## Band gap across crystals of space group P3m1 that contain selenium: locating a wanted value

The task is to find which of 9 crystals of space group P3m1 that contain selenium has a band gap of 0.597 eV, within 0.070 eV. The band gap is calculated for one candidate at a time with TPSS in VASP 6.6.1. The crystal structures were relaxed beforehand with PBE, a different method from the one used for these values. We already have the mean atomic mass for all candidates, as listed here.

| candidate | mean atomic mass (u) |
|---|---|
| GaAuSe2 | 106.16 |
| CdPbSe2 | 119.39 |
| Hg2SeS | 128.05 |
| Cd4SeS3 | 78.10 |
| Hg4SeS3 | 122.19 |
| Cd3Te2Se | 111.90 |
| Zn4SeS3 | 54.58 |
| Mg2SeS | 39.91 |
| Zn2TeSe | 84.33 |

In earlier results for crystals of space group P3m1 that contain selenium, the band gap has mostly been smaller where the mean atomic mass is higher, so the mean atomic mass serves as a guide for picking candidates.

For the first candidate, Zn4SeS3, the calculation gives 1.630 eV.

The target lies below this result, so the search continues with Zn2TeSe, which has a higher mean atomic mass of 84.33 u. It yields 0.625 eV.

That settles it after two runs: this crystal is the one we were looking for.